The task is to find, among 10 crystals with the rutile structure, one with a maximum zone-centre phonon frequency without LO shift of 691 cm⁻¹ within 20 cm⁻¹. Candidates are calculated one by one with PBEsol in VASP 6.6.1. From earlier calculations, the candidates have the following values of volume per atom:

```
candidate,volume per atom (Å³)
SnSe2,27.5
ZnF2,11.7
MgBr2,26.3
CeO2,15.5
OsSe2,20.1
Ti2N,12.0
CaF2,15.7
Li2O,9.4
TeO2,14.4
FePb2,23.6
```

Among crystals with the rutile structure, a larger volume per atom has mostly gone with a lower maximum zone-centre phonon frequency without LO shift in earlier results, and the search uses this as a guide.

For the first candidate, OsSe2, the maximum zone-centre phonon frequency without LO shift comes out as 312 cm⁻¹. The result is too low. A crystal with a smaller volume per atom follows, Li2O at 9.4 Å³, and gives 702 cm⁻¹. This crystal meets the target of 691 cm⁻¹ within the tolerance and is the one that was looked for.